Our candidates are 12 crystals of space group P-3m1 that contain oxygen. The goal is a maximum zone-centre phonon frequency without LO shift of 650.2 cm⁻¹, within 20.0 cm⁻¹. Each calculation uses SevenNet-0 in SevenNet and covers one crystal.

Here is the mean nearest-neighbour distance of each candidate, as found in earlier calculations.

| candidate | mean nearest-neighbour distance (Å) |
|---|---|
| Li2ScAlO4 | 1.8539 |
| LaAl2BiO6 | 1.9803 |
| Li2CoNiO4 | 1.9855 |
| SrLa2Hf3O9 | 2.2352 |
| LaLuSc2O6 | 2.1231 |
| ScAlCu2O4 | 1.8986 |
| K2CoNiO4 | 2.1901 |
| BaSr2Nb3O9 | 2.2170 |
| Na2CoNiO4 | 2.1186 |
| Ba3CdSb2O9 | 2.2120 |
| LaScAl2O6 | 1.9471 |
| Ba3HfTi2O9 | 2.1868 |

Among crystals of space group P-3m1 that contain oxygen, a larger mean nearest-neighbour distance mostly goes with a lower maximum zone-centre phonon frequency without LO shift, according to earlier results. That helps us pick the next candidate.

We start with LaAl2BiO6. The result is 824.2 cm⁻¹.

Too high. The next candidate should have a larger mean nearest-neighbour distance. We choose LaLuSc2O6, whose mean nearest-neighbour distance is 2.1231 Å, and get 717.3 cm⁻¹.

From the last two results, a straight line points to a mean nearest-neighbour distance of roughly 2.2127 Å. We take Ba3CdSb2O9, with 2.2120 Å, as the closest. It gives 708.2 cm⁻¹.

The result is too high. We move to a larger mean nearest-neighbour distance and take SrLa2Hf3O9 (2.2352 Å). It gives 656.9 cm⁻¹.

The search is over after four runs: this crystal is the one we were looking for.